### The in-plane stress of ZnCdTe2 (P-4m2) as a function of biaxial strain in the (110) plane

Calculations with PBEsol in VASP 6.6.1 are used to answer one question: at which biaxial strain in the (110) plane does ZnCdTe2 (P-4m2) reach an in-plane stress of 0.550 GPa, within 0.100 GPa? Not every setting can be computed. The runs are limited to -2.4, -1.2, +1.2 and +2.4 %.

We start at +2.4 %. The result is 1.151 GPa. Here the result is too high. Since more stretching needs more tensile stress, we can tell where to look rather than guess. The next run uses -1.2 %, and it yields -0.647 GPa. A linear estimate from the last two runs puts the target at about +1.2 %. The closest setting we can use is +1.2 %, and it gives 0.600 GPa. We are now within the tolerance, and the search is complete.